At which strain along [010] under uniaxial stress does the uniaxial stress of WMo3Se2S6 (Pm) reach 0.870 GPa, within 0.200 GPa? This is determined here through PET-OMat-S+D3(BJ) calculations in UPET 0.3.1. Calculations are available only at the following settings: -1, -0.5, +0.5 and +1 %.

A first calculation is made at −1 %, with the result −1.958 GPa.

At this stage the result is too low. It is known that more stretching needs more tensile stress. The search therefore moves to +0.5 %, where the value is 0.944 GPa. This meets the target within the tolerance. The search concludes after two runs.